At which pressure does the lattice parameter a of Ti2SnPb3O9 (Cmmm) come to 5.6110 Å, within a tolerance of 0.0020 Å? To answer this, a series of r2SCAN calculations was run in VASP. Calculations are available only at 0, 1.5, 3 and 4.5 GPa, so the answer can be given only in terms of these settings.

The first run, at 0 GPa, gives 5.6416 Å.

The present value is too high. Given that pressure usually shortens the lattice parameters, the appropriate step is towards 3 GPa, and the run at that setting returned 5.6108 Å.

No further calculation is required, as this result already lies within the tolerance.